# Finding the biaxial strain in the (001) plane that gives YPtSb (half-Heusler) a set density

The task was to find the biaxial strain in the (001) plane that brought the density of YPtSb (half-Heusler) to 9.56 g/cm³, within 0.02 g/cm³. Calculations were done with r2SCAN+SOC in the unnamed code. Only the settings -2, -1, 0, +1 and +2 % were accessible to the calculations.

Starting at 0 %, we obtained 9.46 g/cm³. The result so far was too low. It is known that stretching a crystal usually lowers its density, so -2 % was chosen next and gave 9.69 g/cm³.

A straight line through the last two runs reached the target at about -0.9 %. The nearest available setting was -1 %, which gave 9.57 g/cm³. It was within the tolerance, so the search stopped there.